Which of 13 films that contain tin has a work function of 3.98 eV, within 0.02 eV? Calculations with PBEsol in the unnamed code, one candidate at a time, can find out. Previous calculations supply the mean nearest-neighbour distance for all of the candidates, collected here.

```
candidate,crystal structure,film,mean nearest-neighbour distance (Å)
Y2Al3SiSn(010),Cm,6.2 Å,2.73
TaGe4Sn3(100),–,"11 Å, Ta at the surface",2.60
Al2Sn(11-20),P6_222,11.2 Å,2.84
PdPtSn8(100),C222,6.4 Å,2.74
InSnBi(100),I4mm,3.6 Å,3.10
CoCuSn2(10-10),P-3m1,3.4 Å,2.50
MgAu2Sn2Pb(11-20),R3m,9.2 Å,2.77
In5Sn(10-10),R32,9.9 Å,3.13
GeSn3C2(11-20),P3m1,5.6 Å,2.15
Cu2AuSn3(110),C2/m,8.2 Å,2.60
Si2Ge4Sn3C(100),Imm2,6.0 Å,2.28
HfSn2(0001),–,"13 Å, Sn at the surface",2.95
Ge2Sn3C(11-20),P3m1,6.1 Å,2.37
```

Earlier results for films that contain tin show that those with a larger mean nearest-neighbour distance mostly have a smaller work function, which helps guide the choice.

First up is Ge2Sn3C(11-20), with a result of 4.46 eV. Above the target, then. Next in line is HfSn2(0001), chosen for its larger mean nearest-neighbour distance of 2.95 Å, and it gives 4.06 eV. The last two points suggest, along a straight line, a mean nearest-neighbour distance near 3.07 Å. Among those left, InSnBi(100) is closest at 3.10 Å, and its result is 4.01 eV. Since the value is above the target, In5Sn(10-10) follows, its mean nearest-neighbour distance of 3.13 Å being larger. It returns 3.99 eV. That matches the target of 3.98 eV, so this crystal is the one sought.